The goal is a birefringence of -0.0021 for SrO (rock salt), with a tolerance of 0.0005, and the setting we vary is the biaxial strain in the (001) plane. Each run is a PBEsol calculation in the unnamed code. We can only run the calculation at a fixed set of settings, namely -1.6, -0.8, 0, +0.8 and +1.6 %.

We start at 0 % and get 0.0000. The result is too high. To find out which direction helps, we make a second run at -1.6 %, which comes out at -0.0051. Using a straight line through the two latest runs, we'd expect the target at about -0.66 %. We run the nearest setting, -0.8 %, and get -0.0023. Since this is within the tolerance of the target value, there is no need for another run.